The question is which biaxial strain in the (001) plane gives Cs2AlGaS4 (C2) a minimum direct gap of 3.04 eV, with a tolerance of 0.01 eV. Runs with LDA in ABINIT settle it. The geometries rest on r2SCAN, with which we relax each crystal before the calculations reported here. The calculations cover only the settings -2.4, -1.2, 0, +1.2 and +2.4 %.

The first run, at 0 %, gives 2.94 eV. Too low a value and only one run leave the direction open. A second calculation at −1.2 % returns 2.99 eV. From a linear estimate through the last two points, the target lies at about −2.4 %. At −2.4 %, the closest available setting, the calculation gives 3.04 eV. This lies within the tolerance, and the search ends after three runs.